The band gap across crystals that contain titanium: finding a match

In this exercise we look among 11 crystals that contain titanium for one with a band gap of 3.2 eV, within 0.1 eV. The band gap is calculated for one candidate at a time with BLYP in SIESTA 5.4.2.

Earlier calculations already give the mean nearest-neighbour distance for each candidate, as listed in the following table.

\begin{tabular}{lrr}
\hline
candidate & structure & mean nearest-neighbour distance (Å) \\
\hline
TiTaSi2 & Cmmm & 2.6092 \\
HfTiO4 & P2/c & 1.9783 \\
ZrTiO4 & I4\_1/amd & 1.8792 \\
SrTiO3 & cubic perovskite & 2.1539 \\
TiAl2Ag & R3m & 2.8719 \\
HfTiPb2O6 & P4/mmm & 2.1867 \\
TiGeO4 & F-43m & 1.7833 \\
TiN & rock salt & 2.1532 \\
SrTiNi2Sb2 & R3m & 2.5890 \\
HfTiO4 & P-4m2 & 1.9951 \\
ZrTiO4 & P2/c & 1.9801 \\
\hline
\end{tabular}

The choice of candidates is guided by earlier results for crystals that contain titanium, in which a larger mean nearest-neighbour distance mostly comes with a smaller band gap. The first candidate is HfTiPb2O6, and the calculation gives 1.7 eV. That falls short of the target, so we move to ZrTiO4 (I4_1/amd), which has a smaller mean nearest-neighbour distance of 1.8792 Å. The calculation gives 3.2 eV. With this result the search is over, because this crystal is the one being sought.